The aim of this search is to identify, among 11 crystals that contain tantalum, one whose effective electron mass equals 0.282 mₑ to within 0.060 mₑ. Each candidate was calculated individually with VASP at the PBE level.

Earlier calculations provide the band gap for every candidate. These values are collected in the following table.

\begin{tabular}{lrr}
\hline
candidate & structure & band gap (eV) \\
\hline
TaNbH2O6 & R3 & 2.427 \\
KNaTaAsO6 & F-43m & 1.980 \\
Ba2TaSbS6 & R-3 & 0.630 \\
RbTaO3 & Amm2 & 2.406 \\
Ca2TaBiO6 & Pmm2 & 1.723 \\
LaYTa2O8 & P2 & 3.946 \\
Ba2TaAsS6 & R-3 & 0.727 \\
Ba2TaBiO6 & R-3 & 2.597 \\
Na2TaNbO6 & Cm & 2.234 \\
TaInSn2O6 & P4/mmm & 1.580 \\
TaHO3 & R-3 & 2.788 \\
\hline
\end{tabular}

Among crystals that contain tantalum, a larger band gap has in earlier results mostly gone with a larger effective electron mass. The selection of candidates was guided accordingly.

1. We began with Ba2TaAsS6, obtaining an effective electron mass of 0.170 mₑ.
2. Being below the target, this result points to a larger band gap. TaInSn2O6, with 1.580 eV, was therefore calculated next and gives 0.258 mₑ.

The search thus ends with this crystal, whose value agrees with the target of 0.282 mₑ within the tolerance.